Among 11 point defects in crystals that contain selenium, we seek one whose change in volume per atom is -2.66 %, to within 0.20 %. Runs in VASP with PBE+D3(BJ) give the change in volume per atom candidate by candidate.

Earlier calculations supply the distances to the site's neighbours listed here for all candidates.

| candidate | crystal structure | defect | mean distance to neighbours (Å) |
|---|---|---|---|
| NbSn3Se2S6 | P-3m1 | I-doped, cell of 36 atoms | 3.0405 |
| ZrHf2SeS5 | P3m1 | Sb-doped, cell of 36 atoms | 2.9446 |
| TaMoTe2Se2 | Cm | Bi-doped, cell of 24 atoms | 2.8948 |
| TaNbSe2S2 | P3m1 | 25% As | 2.7281 |
| NbWTe2Se2 | P3m1 | As-doped, cell of 24 atoms | 2.5458 |
| In8Se7S | Pm | 6.25% Cd | 2.6783 |
| Ga2In2Se3S | P3m1 | 8.33% As | 2.4395 |
| Mo2Se3S | P3m1 | 25% In, −0.75% biaxial strain in the (0001) plane | 2.7703 |
| ZrTiSe2S2 | P-3m1 | 25% P | 2.4679 |
| HfSnSe2S2 | Pm | La-doped, cell of 24 atoms | 3.0044 |
| Se | P3_121 | P-doped, cell of 27 atoms | 2.3218 |

Earlier results on point defects in crystals that contain selenium guide the selection. Where the distance to the site's neighbours is larger, the change in volume per atom is mostly larger as well.

We start with As-doped NbWTe2Se2. Its change in volume per atom comes out as -0.16 %. Since the value is too high, we choose P-doped Se, whose distance to the site's neighbours is smaller at 2.3218 Å. Its result is -2.74 %. This crystal is the one the search looks for, and the search ends after two runs.